**Finding the pressure that gives Co2Cu4PdPt (P4mm) a target lattice parameter c**

The goal is the pressure that brings the lattice parameter c of Co2Cu4PdPt (P4mm) to 13.89 Å, within 0.02 Å. We calculate with CHGNet 0.3.0 in the chgnet package. Runs exist only at the following settings: 0, 5, 10 and 15 GPa.

Starting at 0 GPa, the calculation gives 14.08 Å. So far the result is too high. Because pressure usually shortens the lattice parameters, the next run uses 10 GPa and obtains 13.75 Å. A linear estimate from the last two runs puts the target near 5.8 GPa. We run at 5 GPa, the closest setting available, and obtain 13.88 Å. That matches the target of 13.89 Å within the tolerance, and the search ends after three runs.

The table below lists every run described above, in the order we made them.

```
pressure (GPa)  c (Å)
0               14.08
10              13.75
5               13.88
```